# Locating a chosen effective electron mass among crystals of 5 elements

Which of 9 crystals of 5 elements has an effective electron mass of 0.68 mₑ, within 0.01 mₑ? To find out, the effective electron mass is calculated with GLLB-SC in GPAW 26.7.0 for one candidate at a time. Geometries were taken from an earlier relaxation with PBEsol.

Values of the band gap, known from earlier calculations, are available for all candidates and are gathered below.

```
candidate            band gap (eV)
MgZnCd2Te3S (P1)              2.21
Cs2LiGaH4F2 (C2/m)            5.22
Ca3Ga3Ge2SnH3 (R3)            0.99
YScGaInN4 (P2/m)              0.80
Mg4Hf2SiGeN8 (P1)             4.92
Zn2Pb2Te2SeS (P3m1)           1.41
CsKAgBiBr6 (F-43m)            2.28
RbCdH2I3O (Cc)                4.43
Ca2Mg2As2IBr (Pmm2)           2.82
```

In the search that follows, one guide is the trend seen earlier for crystals of 5 elements: where the band gap is larger, the effective electron mass is mostly larger as well. Calculated first, Ca3Ga3Ge2SnH3 has an effective electron mass of 0.21 mₑ. Since the value falls short of the target, the search moves to Cs2LiGaH4F2, whose band gap of 5.22 eV is larger. Its result is 0.68 mₑ. The crystal sought is therefore this one, found within the tolerance of the target after two runs.